**Choosing the biaxial strain in the (0001) plane for a target strain normal to the plane in Sn2SeS3 (P3m1)**

Our goal here: a strain normal to the plane of −0.92 % for Sn2SeS3 (P3m1), within 0.09 %, by choosing the right biaxial strain in the (0001) plane. All runs are done with optB88-vdW in CP2K 2026.2. The available settings are -1, -0.5, +0.5 and +1 %. Nothing in between can be computed.

Starting at −1 %, we obtain 0.85 %.

The result so far is too high. Since a crystal that is stretched in a plane usually gets thinner across it, the next run uses −0.5 %, which gives 0.41 %.

A linear estimate from the last two runs points to about +1.01 %. We take +1 %, the closest available setting, and get −0.93 %.

This is within the tolerance of the target, so the search stops here.

For reference, here are all of the runs in the order they were carried out.

```json
[
  {"strain (%)": -1, "normal strain (%)": 0.85},
  {"strain (%)": -0.5, "normal strain (%)": 0.41},
  {"strain (%)": 1, "normal strain (%)": -0.93}
]
```